Finding the strain along [100] under uniaxial stress that gives SrCaMn2Bi4 (P4mm) a target uniaxial stress

The question is at which strain along [100] under uniaxial stress the uniaxial stress of SrCaMn2Bi4 (P4mm) reaches 1.3 GPa, within 0.1 GPa. I answered it with PBE calculations in VASP. The choice is limited to -2.4, -1.2, +1.2 and +2.4 %, so any answer has to be one of those.

The first run, at −1.2 %, gives −0.7 GPa. At this point the result is too low. The physics helps here: more stretching needs more tensile stress. So +1.2 % is the sensible next step, and it returns 0.6 GPa.

Drawing a straight line through the last two points puts the target near +2.5 %. The closest setting I can use is +2.4 %, and it gives 1.2 GPa. That meets the target within the tolerance, and the search ends here.